Which of 9 point defects in crystals that contain iodine has a maximum gap near the Fermi level of 2.742 eV, to within 0.070 eV? We calculate the maximum gap near the Fermi level for one candidate at a time, using PBE in GPAW 26.7.0.

Earlier calculations give the distance to the site's neighbours of each candidate, as listed in the table below.

```
candidate	crystal structure	defect	mean distance to neighbours (Å)
CsI3	Pnma	25% Ba	3.82
GaCuI4	I-4	Sn-doped, cell of 30 atoms	2.94
PbICl	Pnma	Te-doped, cell of 24 atoms	3.19
RbNaHI	P4mm	12.5% Te	3.21
CsTlICl	P4mm	12.5% Se	2.68
K2IBr	P4/mmm	S-doped, cell of 32 atoms	3.53
ScSnSe2I	I-4m2	Li-doped, cell of 25 atoms	2.99
LiGaAsI	R3m	14.3% Cd	2.83
K4I3Cl	Pm-3m	Te-doped, cell of 32 atoms	3.76
```

For point defects in crystals that contain iodine, earlier results indicate that distance to the site's neighbours and maximum gap near the Fermi level mostly rise together: those with a larger distance to the site's neighbours tend to have a larger maximum gap near the Fermi level. We let this steer the search. Beginning with CsTlICl with 12.5% Se, we find 2.062 eV. We are below the target and therefore move to a larger distance to the site's neighbours. For Li-doped ScSnSe2I, at 2.99 Å, we find 1.093 eV. Contrary to our rule of thumb, Li-doped ScSnSe2I takes us further from the target. Clearly the distance to the site's neighbours does not decide everything, and the search goes on. Since the result is too low, we choose Te-doped K4I3Cl, whose distance to the site's neighbours of 3.76 Å is larger. The calculation gives 2.740 eV. This is the crystal we were looking for, and it took three runs to find it.